This part searches for a value of the strain along [111] under uniaxial stress that brings the band gap of AlB3N4 (P-43m) to 3.30 eV. Results within 0.01 eV count as a match. The method is PBEsol+D3(BJ), and the program is GPAW. The set of possible settings is 0, +1.5, +3 and +4.5 %, and no others can be run.

A first run is made at +1.5 %. It gives 3.36 eV. So far the value is too high. A single run cannot show the direction. The next run is at 0 %. It gives 3.43 eV. A linear estimate from the last two runs puts the target near +2.8 %. The closest setting I can use is +3 %. The result there is 3.29 eV. This value is close enough to 3.30 eV. No further runs are needed.